We ask at which pressure the minimum direct gap of Si3N4 (I-43d) reaches 4.339 eV, within 0.010 eV, and answer this with calculations using PBE in VASP 6.6.1. Only the settings 0, 5, 10, 15 and 20 GPa enter the calculations, so the answer must come from among them.

We begin at 0 GPa and obtain 4.213 eV. Because the opening run already sits at the end of the range and falls short of the target, the search can only continue in one direction. The next run uses 10 GPa and yields 4.337 eV. With this result inside the tolerance, the search concludes.